### On the biaxial strain in its plane required for a given band gap of GeSe (single layer)

For GeSe (single layer), the biaxial strain in its plane is sought at which the band gap comes to 1.23 eV, within 0.03 eV. Each run is a calculation with PBE in FLEUR MaX-R8.1. The set of settings at which calculations were possible is limited to -3, -1.5, 0, +1.5 and +3 %.

The first calculation, at +3 %, gives 1.32 eV. A value that is too high at an extreme setting leaves only one direction open. Accordingly, +1.5 % was examined next, and it gave 1.22 eV. Since this agrees with the target of 1.23 eV to within the tolerance, the search concludes after two runs. The runs, when interpolated, suggest that the value would equal 1.23 eV exactly at about +1.65 %.